Which pressure gives WMoO6 (P4/mmm) a lattice parameter c of 7.53 Å, within 0.01 Å? Runs with PET-MAD-S 1.6 in UPET 0.3.1 settle this. The available settings are 0, 2.5, 5 and 7.5 GPa. Runs cannot be performed anywhere else.

Run 1 at 0 GPa: 7.59 Å. At present the value is too high. It is known that pressure usually shortens the lattice parameters, so the search moves to 2.5 GPa. This gives 7.56 Å. A linear estimate from the last two runs puts the target near 5.0 GPa. We take the closest setting, 5 GPa, and obtain 7.53 Å. That lies within the tolerance, and the search is complete after three runs.